Goal: among 14 crystals that contain molybdenum, a crystal with an electronic permittivity of 4.85 (within 0.10). Each candidate was run singly with PBEsol in VASP 6.6.1. The table below records the band gap of the candidates, taken from earlier calculations.

| candidate | band gap (eV) |
|---|---|
| SrMo2PbO8 (I-4) | 2.897 |
| Li2MoO4 (spinel) | 3.936 |
| BaMo2PbO8 (I-4) | 3.121 |
| K3Mo2ClO7 (P6_3/mmc) | 3.317 |
| MgZnMo2O8 (P2) | 2.372 |
| Na4WMoO8 (F-43m) | 4.546 |
| Sr2ZnMoO6 (I4/m) | 2.186 |
| Ca2ZnMoO6 (I4/m) | 2.153 |
| CaZrMoO6 (P312) | 2.711 |
| Ba2CaMoO6 (Fm-3m) | 2.099 |
| Cd2MoSiO7 (Cm) | 2.280 |
| ZrWMoO8 (Cm) | 2.779 |
| MoPbO4 (I4_1/a) | 2.533 |
| MgMoPb2O6 (I4/m) | 1.407 |

Earlier results for crystals that contain molybdenum showed that those with a larger band gap mostly had a lower electronic permittivity. This guided the choice of candidates. The first crystal calculated was MgZnMo2O8, with a result of 5.49. To bring the value down toward the target, a larger band gap was tried: ZrWMoO8, at 2.779 eV, which gave 4.09. A straight line through the last two results put the target at a band gap of about 2.558 eV. Of those left, MoPbO4 came nearest (2.533 eV) and gave 5.50. The last two results, joined by a straight line, placed the target near a band gap of 2.646 eV. The nearest candidate left, CaZrMoO6 at 2.711 eV, was run next and gave 4.90. That matched the target of 4.85 within the tolerance, and the search among crystals stopped here.